The aim was to find the biaxial strain in the (010) plane that brings the mean nearest-neighbour distance of YGa4InN6 (Cm) to 1.990 Å, within a tolerance of 0.001 Å, on the basis of PET-MAD-S 1.6+D3(BJ) calculations carried out in UPET. Runs can be carried out only at 0, +1.2, +2.4 and +3.6 %, with no intermediate settings.

We began at 0 %, which yields 1.982 Å. It is known that stretching a crystal usually moves its atoms apart. As the value reached so far is too low, the search moves to the side this points to, where +2.4 % gives 1.998 Å. The linear estimate based on the last two runs is about +1.2 %, and the closest setting that can be used, +1.2 %, gives 1.990 Å. Since this is within the tolerance, the search is complete after three runs.